To find the share of Ga replaced by Al that brings the lattice parameter c of Ga2In2AsP3 (R3m) to 13.502 Å (tolerance 0.003 Å), we ran a series of MACE-MPA-0+D3(BJ) calculations in MACE. Only the settings 0, 25, 50, 75 and 100 % are accessible in the present set of runs.

The first run, at 0 %, gives 13.531 Å. 25 % was tried next, because the first run, made at the end of the range of settings, gave a value that was too high and left candidates on one side only. It gave 13.524 Å. Moving further in the same direction, to 75 %, yields 13.467 Å. At 50 %, the setting closest to the linear estimate of 44 %, the result is 13.503 Å. This lies within the tolerance, and the search for 13.502 Å ended after four runs.